Screening of crystals that contain gallium for a target band gap

Target: a band gap of 0.24 eV, within 0.06 eV, among 13 crystals that contain gallium. Each candidate is calculated separately with rSCAN in GPAW 26.7.0. Lattice parameters and atomic positions come from an earlier relaxation with r2SCAN. The following table gives the mean atomic mass, known beforehand, for every candidate.

| candidate | structure | mean atomic mass (u) |
|---|---|---|
| BaGaGeH | P3m1 | 70.17 |
| Ga3Ge2 | P4/mbm | 70.89 |
| AlGa2InSb4 | P222 | 96.04 |
| YGa3 | Cu3Au type | 74.52 |
| GaInAs2 | P-4m2 | 83.60 |
| Ga2AsP | Cm | 61.34 |
| GaInAs2 | P4/mmm | 83.60 |
| GaGePbH | P3m1 | 87.64 |
| Ga2In4As5P | Cm | 83.69 |
| Sc3Al3Ga2As8 | Cmm2 | 59.66 |
| Al2GaInN4 | P3m1 | 36.82 |
| Ga5As3P2 | Imm2 | 63.53 |
| GaInSb2 | C222 | 107.02 |

Earlier results for crystals that contain gallium show that those with a higher mean atomic mass mostly have a smaller band gap. This guides the choice of candidates.

Ga2AsP is taken first. Result: 1.37 eV.

Too high. Moving to a higher mean atomic mass, AlGa2InSb4 (96.04 u) is calculated next and gives 0.00 eV.

From the last two results, a linear estimate places the target at a mean atomic mass of about 89.96 u. The candidate nearest to this is GaGePbH, with a mean atomic mass of 87.64 u. It gives 0.00 eV.

The result is too low. GaInAs2 (P-4m2), with a lower mean atomic mass of 83.60 u, follows and gives 0.28 eV.

With a deviation from 0.24 eV inside the tolerance, this crystal is the one sought.